The aim is to find which of 11 crystals of three elements has a longitudinal speed of sound of 9.04 km/s, within 0.10 km/s. The longitudinal speed of sound is calculated with rigid-ion Morse in LAMMPS, one candidate at a time.

For all candidates, the mean atomic mass is known beforehand:

| candidate | mean atomic mass (u) |
|---|---|
| CaTiO3 (cubic perovskite) | 27.19 |
| Ti2Sn3O10 (Cmmm) | 40.79 |
| MnZn5O6 (P3m1) | 39.82 |
| ZrTiO4 (R-3m) | 33.85 |
| Co2Ni3O5 (R-3m) | 37.39 |
| Mg2Co3O5 (Imm2) | 30.54 |
| SiGe3O8 (P2/m) | 31.16 |
| ScAl3O6 (R32) | 22.19 |
| TiSiO4 (Pmmm) | 23.32 |
| MgSiO3 (R-3) | 20.08 |
| SrZrO3 (Pnma) | 45.37 |

Earlier results for crystals of three elements show that those with a higher mean atomic mass mostly have a lower longitudinal speed of sound, which guides the choice.

The first candidate is Mg2Co3O5, with a longitudinal speed of sound of 6.20 km/s.

Since the value falls short of the target, MgSiO3 follows, with a lower mean atomic mass (20.08 u) and a result of 9.00 km/s.

This is within tolerance of the target, 9.04 km/s, so this crystal is the one sought. The search took two runs.